### Strain along [110] under uniaxial stress needed for a given transverse strain in Si7C (P-4m2)

This search varies the strain along [110] under uniaxial stress for Si7C (P-4m2). The target is a transverse strain of 0.4 %, give or take 0.1 %. The calculations use MEAM in LAMMPS. Calculations can be done for -3, -1.5, +1.5 and +3 % and for no other setting.

First run: at -3 %, the value is 0.9 %. The value so far is too high. We know that a crystal that is stretched in one direction usually shrinks across it. This points to -1.5 % as the next setting. It gives 0.4 %. The result lies within the tolerance. No further runs are needed.